Search for a given density among crystals of space group P4/mmm

The aim is to identify, among 15 crystals of space group P4/mmm, a crystal whose density is 6.002 g/cm³ within 0.200 g/cm³. Calculations with PBEsol in VASP are performed on one candidate at a time. The table below gives the mean atomic mass, known in advance, for every candidate.

| candidate | mean atomic mass (u) |
|---|---|
| TiRu2Mo | 86 |
| GaInAg6 | 104 |
| TaWN2 | 98 |
| CsLaGe2O6 | 51 |
| Ag2IBr | 106 |
| Mn5CdS | 60 |
| LuTiN2 | 63 |
| Ca2TiMoO6 | 32 |
| CsGaRe2O6 | 67 |
| Ba2TiMoO6 | 51 |
| NbAlC2 | 36 |
| Ge4Se3S | 70 |
| K2HBr | 40 |
| NaLaZr2O6 | 44 |
| NaScSn2O6 | 40 |

Earlier results for crystals of space group P4/mmm show that those with a higher mean atomic mass mostly have a higher density, and this tendency guides the choice of candidates. The initial candidate, K2HBr, gives a value of 2.120 g/cm³. The value lies below the target. The next candidate is therefore Ge4Se3S, with a higher mean atomic mass of 70 u, and its calculation yields 5.552 g/cm³. Since the value falls short of the target, the search turns to a crystal with a higher mean atomic mass, namely TiRu2Mo (86 u). The result is 10.082 g/cm³. Taken together with the guiding rule, the results place the mean atomic mass of the desired crystal between 70 u and 86 u, in keeping with the target of 6.002 g/cm³. No candidate yet to be examined has a mean atomic mass in this range, and the search therefore concluded without a result. Of the crystals computed, Ge4Se3S came closest, with 5.552 g/cm³.